Selecting from crystals that contain oxygen by Debye temperature

Among 10 crystals that contain oxygen, we looked for a Debye temperature of 619 K, within 10 K. The Debye temperature was computed with rigid-ion Morse in LAMMPS for one candidate at a time. Earlier calculations provide the mean nearest-neighbour distance for all candidates. The table lists them.

```
candidate            mean nearest-neighbour distance (Å)
Mn3Co2O5 (R-3m)                                    2.171
ZrTiCo2O6 (R3)                                     1.988
Si3GeO8 (Cmmm)                                     1.827
CaSc2ZrO6 (R3)                                     2.104
Ba2ZrSnO6 (P4/mmm)                                 2.242
MgSiO3 (R3c)                                       1.804
Ba3Zr2TiO9 (P4/mmm)                                2.210
MgTi2NiO6 (R3)                                     1.927
MgZnO2 (P4/nmm)                                    2.086
Mg3ZnGe2O8 (R-3m)                                  1.840
```

We guided the choice by a trend seen in earlier results for crystals that contain oxygen. Those with a larger mean nearest-neighbour distance mostly show a lower Debye temperature.

1. We began with Ba2ZrSnO6, which gives 520 K.
2. To raise the result, we chose MgZnO2, whose mean nearest-neighbour distance is smaller (2.086 Å). This gives 696 K.
3. The linear estimate for the mean nearest-neighbour distance is 2.154 Å. Among those left, Mn3Co2O5 is closest, at 2.171 Å. Its value is 568 K.
4. A straight line through the last two results puts the target at a mean nearest-neighbour distance of about 2.137 Å. Of the remaining candidates, CaSc2ZrO6 comes nearest (2.104 Å). It gives 626 K.

The result lies within the tolerance. This crystal is the one sought for a target of 619 K, found after four runs.